We look for the strain along [110] under uniaxial stress that brings the mean nearest-neighbour distance of Cr2HgS4 (spinel) to 2.3992 Å (tolerance 0.0007 Å), calculating with PBEsol in SIESTA. The choice is limited to -3, -2, -1 and 0 %. Settings in between can't be run.

A first run at −2 % comes out at 2.3977 Å. The value so far is too low. Since stretching a crystal usually moves its atoms apart, the next setting to try is −1 %. It gives 2.4011 Å. The search ends without a match. The target of 2.3992 Å falls between the results for −2 % and −1 %, two neighbouring settings, and neither result is close enough. −2 % comes nearest with 2.3977 Å. Interpolating linearly puts the target at about −1.6 %.